This section searches 12 crystals of space group P3m1 for an effective hole mass of 2.442 mₑ within 0.100 mₑ, calculating one candidate at a time with PBEsol in SIESTA. The geometries on which these values rest were obtained by relaxation with r2SCAN.

Values of the minimum direct gap are available for every candidate from prior calculations. They are given in the table.

| candidate | minimum direct gap (eV) |
|---|---|
| Lu2YSc3O9 | 3.787 |
| GaAlAs2 | 1.000 |
| Al2Ga6AsP7 | 1.292 |
| ZrSi3C4 | 1.136 |
| Mg4Hg2SeS5 | 0.572 |
| Pb2SeS | 1.211 |
| YSc3Al2O9 | 3.055 |
| HfSi3O8 | 4.939 |
| Sc2AlGaN4 | 2.789 |
| MgCd2Hg3S6 | 0.391 |
| La2YSc3O9 | 3.110 |
| Hg2Pb4SeS5 | 0.564 |

The selection relies on a trend found earlier for crystals of space group P3m1: a larger minimum direct gap mostly accompanies a larger effective hole mass. The first calculation, for MgCd2Hg3S6, yields an effective hole mass of 0.190 mₑ. The result falls short of the target. The next candidate is therefore YSc3Al2O9, whose minimum direct gap is larger at 3.055 eV. Its result is 2.381 mₑ. The crystal sought has thereby been found, after two runs in total.